The task was to set the strain along [010] under uniaxial stress so that NbPSe (Immm) had a volume per atom of 17.18 Å³, within 0.01 Å³. Calculations with PBEsol in the unnamed code answered it. The answer had to come from runs at 0, +1, +2 and +3 %. Those were the only settings allowed.

At +1 %, the first run gave 17.10 Å³. We had a value that was too low. The physics was clear: stretching a crystal usually gives it more volume. So +2 % came next. Its result was 17.18 Å³. That fell within the tolerance. No further run was needed.